Calculations with PBEsol in VASP 6.6.1 determine at which biaxial strain in the (0001) plane the band gap of Li4NCl (R-3m) reaches 1.61 eV within 0.01 eV. The accessible settings are limited to -3, -2, -1 and 0 %.

We start at 0 %, which gives 1.70 eV. The first run used an extreme setting and gave a value above the target, so only settings on one side remain. The next is -1 %, which gives 1.66 eV.

From a straight line through the last two results, the target lies at about -2.2 %. We run at -2 %, the nearest setting available, and obtain 1.61 eV. This meets the target within tolerance, which ends the search.

The runs described above are summarized in the following table, in order of execution.

```
strain (%),band gap (eV)
0,1.70
-1,1.66
-2,1.61
```